Target: lattice parameter c of Ni2PdPtSi4 (Pm) equal to 5.94 Å within 0.01 Å, varying share of Si replaced by Ge. Method PBEsol, code VASP. There are no runs outside 0, 25, 50, 75 and 100 %, so intermediate settings cannot be checked.

A first run at 25 % yields 5.85 Å. The value is below target. To find the direction, a second run at 0 % gives 5.80 Å. Fitting a line through the last two results puts the target near 70 %. I ran the nearest setting, 75 %: 5.94 Å. That is close enough to 5.94 Å to be within the tolerance, so no further runs are needed.